At which pressure does the density of CdPbTe2 (P3m1) reach 6.48 g/cm³, within 0.02 g/cm³? I answer this question with calculations using LDA in GPAW. The available data are limited to the settings 0, 0.5, 1, 1.5 and 2 GPa.

I started the search at 0.5 GPa, where the value comes out as 6.43 g/cm³.

The value so far is too low. Since pressure raises the density, I move to 1 GPa, which gives 6.52 g/cm³.

The closest I can get is 1 GPa, which gives 6.52 g/cm³. The target of 6.48 g/cm³ lies between the results for 0.5 GPa and 1 GPa, neighbouring settings with no other available setting between them, and neither is within the tolerance. Joining the two results by a straight line, I find the target at about 0.78 GPa.